# Finding the right pressure for the density of TiTa2NbO8 (Immm)

In this part we want to find the pressure at which the density of TiTa2NbO8 (Immm) reaches 7.64 g/cm³, within 0.01 g/cm³. To answer this we ran calculations with r2SCAN in VASP. Only the settings 0, 2, 4 and 6 GPa were possible for the runs.

The run at 0 GPa comes out at 7.58 g/cm³. Our current value is too low. From physics we expect that pressure raises the density. Following that, we chose 2 GPa, and it gave 7.64 g/cm³. This is close enough to 7.64 g/cm³, and we are done after two runs.